At which pressure does the density of SiGeO4 (P321) come to 2.85 g/cm³, within 0.02 g/cm³? Calculations with SevenNet-l3i5, run in SevenNet 0.13.0, are used to find out. Runs can be carried out at 0, 3, 6 and 9 GPa, and nowhere in between.

The search begins at 0 GPa, which gives 2.65 g/cm³. At this stage the result is too low. It is known that pressure raises the density, so the search moved to 6 GPa, which gave 2.99 g/cm³. A linear estimate from the last two runs puts the target at roughly 3.5 GPa. The closest setting available is 3 GPa, and it gives 2.84 g/cm³. This lies within the tolerance, so the search ends here.